The study seeks the pressure at which TiMoTe2Se2 (Pm) has a lattice parameter a of 5.9582 Å, within 0.0020 Å. We run LDA in CP2K to find it. Runs are available at 0, 0.5, 1 and 1.5 GPa and at no other setting.

At 0 GPa, the first calculation yields 5.9927 Å.

With the value too high, the study turns to the side that the physics favours, because pressure usually shortens the lattice parameters. It runs 1 GPa and obtains 5.9696 Å.

Drawing a straight line through the last two results places the target near 1.49 GPa. We take 1.5 GPa, the nearest setting we can use, and obtain 5.9584 Å.

The setting 1.5 GPa gives 5.9584 Å and so meets the target. We stop after three runs.